# The pressure at which LaScAl2O6 (P4/mmm) reaches a target mean nearest-neighbour distance

We ask at which pressure the mean nearest-neighbour distance of LaScAl2O6 (P4/mmm) reaches 1.9704 Å, within 0.0020 Å. We answer this with PBE calculations in VASP. Calculations are available only at 0, 5, 10 and 15 GPa.

We begin with 0 GPa, which gives 2.0008 Å. The current result is too high. It is known that pressure usually brings the atoms closer together. This points to 5 GPa, which yields 1.9851 Å. A linear estimate places the target near 9.7 GPa. The closest available setting is 10 GPa. The run gives 1.9710 Å. This agrees with the target within the tolerance, and the search ends.